This search covers 13 crystals that contain potassium. The aim is a volume per atom of 33.9 Å³, with a tolerance of 0.8 Å³, and the volume per atom is computed with PET-OMat-S in UPET for one candidate at a time. To guide the choice, the table gives the mean atomic mass of every candidate, which we already have.

| candidate | mean atomic mass (u) |
|---|---|
| KScSn2O6 (Amm2) | 41.75 |
| K2NaGaAs2 (Ibam) | 53.46 |
| KHgBr3 (R-3c) | 95.88 |
| K2NaRhF6 (Fm-3m) | 31.81 |
| K2CuBr2Cl (P3m1) | 56.17 |
| KAgCl2 (P-3m1) | 54.47 |
| K2NbBiO6 (P4/mmm) | 47.61 |
| K6ZnTe4 (P6_3mc) | 73.67 |
| KLaHf2O6 (Pmm2) | 63.10 |
| K2LiScCl6 (Fm-3m) | 34.28 |
| K3SeF (Pm-3m) | 43.05 |
| CsK3Ta2Cl12 (P-4m2) | 57.64 |
| KNaCl2 (P-3m1) | 33.25 |

We let earlier results guide the search. For crystals that contain potassium, those with a higher mean atomic mass have mostly shown a larger volume per atom.

The first candidate is K2CuBr2Cl, and its volume per atom comes out as 28.7 Å³. That is too low, so the next candidate should have a higher mean atomic mass. We chose KLaHf2O6, whose mean atomic mass is 63.10 u, and it gives 14.1 Å³. Here the rule of thumb fails. KLaHf2O6 moves away from the target, so more than the mean atomic mass matters. Since the value is too low, we picked KHgBr3, which has a higher mean atomic mass of 95.88 u. The result is 34.1 Å³. This crystal meets the target within the tolerance, so no further candidates were needed after three runs.